The task is to find the biaxial strain in the (100) plane at which TaInSe2S2 (Pm) has a band gap of 1.264 eV, within 0.020 eV. Calculations with PBE0 in PySCF 2.15.1 provide the answer. The crystal structures were relaxed with PBE+D3(BJ) before these calculations. You can run the calculation only at -0.5, 0, +0.5 and +1 %.

The search begins at 0 %, which gives 1.235 eV. This lies too low. To learn which way the value moves, a second run at +1 % follows, giving 1.383 eV. The runs at 0 % and +1 % enclose the target. The next run, at +0.5 % in between, yields 1.312 eV. The target of 1.264 eV lies between the results for 0 % and +0.5 %, which are neighbours among the available settings. Neither result falls within the tolerance, so the search ends without a match. The closest is 0 % with 1.235 eV, and linear interpolation puts the target at about +0.19 %.